Among 13 crystals that contain titanium, the search is for a crystal with an elastic constant C33 of 542.67 GPa, within 10.00 GPa, and the candidates are taken one by one and calculated with PBEsol using the unnamed plane-wave code. For each of the candidates, the volume per atom is known from previous calculations, as summarised in the table that follows.

```
candidate,volume per atom (Å³)
Ti3W5 (R32),15.858
BaTiO3 (P6_3/mmc),12.955
TiVSi (P4/nmm),13.982
TiGaRu2 (P4/mmm),13.655
Ti2SiN (P6_3/mmc),12.015
Ti2IrSi2 (P4/mbm),14.372
TiTa2Ru3 (P-3m1),15.053
TiCuW (P4/nmm),14.314
HfTi2CN2 (I4/mmm),10.349
TiWO4 (I-4m2),10.787
Hf2TiC3 (I4/mmm),11.523
Ti4CN2 (I-4m2),10.775
Zr2HfTiN4 (P4/mmm),11.172
```

Earlier results for crystals that contain titanium show that those with a larger volume per atom mostly have a lower elastic constant C33, and this trend guides the choice of candidates.

The first crystal calculated is Ti2IrSi2, which gives 272.17 GPa. The result lies below the target, so the next candidate should have a smaller volume per atom. This is HfTi2CN2, whose volume per atom is 10.349 Å³, and it yields 637.86 GPa. The last two results, joined by a straight line, point to a volume per atom of about 11.396 Å³. The search therefore continues with Hf2TiC3, whose volume per atom of 11.523 Å³ is the closest among those left, and obtains 540.87 GPa. This is accordingly the crystal that the search set out to find.